At which pressure would the lattice parameter a of Mg2Ge (antifluorite) come to 6.2573 Å, within 0.0100 Å? This was determined by LDA calculations in CP2K 2026.2. Runs were possible only at the following settings: 0, 1.5, 3 and 4.5 GPa.

Starting at 0 GPa, the calculated value was 6.3453 Å. The run left the value too high. As pressure usually shortens the lattice parameters, the setting was moved to 3 GPa, and the result was 6.2391 Å. Since the target fell between the values at 0 GPa and 3 GPa, 1.5 GPa was chosen next. It gave 6.2893 Å. Between the neighbouring settings 1.5 GPa and 3 GPa the result crossed the target of 6.2573 Å, but neither setting gave a value within the tolerance, so no setting was found. The closest was 3 GPa at 6.2391 Å. On a straight line between the two results, the target was reached at about 2.5 GPa.